### Selection of crystals of space group Ama2 by volume per atom

The task is to identify which of 9 crystals of space group Ama2 has a volume per atom of 33.05 Å³, within 0.90 Å³. The volume per atom is calculated for one candidate at a time with PBE in VASP. The mean atomic mass of each candidate is already known and is listed below.

```
candidate    mean atomic mass (u)
GaInAg2S4                   66.07
La2YNbO7                    51.97
GaInAg2Se4                  89.52
GaInAg2Te4                 113.84
PrFe3Ni6As5                 69.01
Al2GaBN4                    23.82
In2CdTe4                   121.78
Sc2In9Fe3                   92.20
Ta3CN2                      97.15
```

Earlier results for crystals of space group Ama2 show that those with a higher mean atomic mass mostly have a larger volume per atom. This guides the choice of the next candidate.

1. A first calculation, for In2CdTe4, gives 37.44 Å³.
2. Since the result exceeds the target, the next candidate should have a lower mean atomic mass. This is Ta3CN2 (97.15 u), which gives 11.79 Å³.
3. From a straight line through the previous two results, the target should lie at a mean atomic mass of about 117.56 u. The nearest remaining crystal, GaInAg2Te4 at 113.84 u, gives 33.65 Å³.

The crystal sought has thus been found after three runs.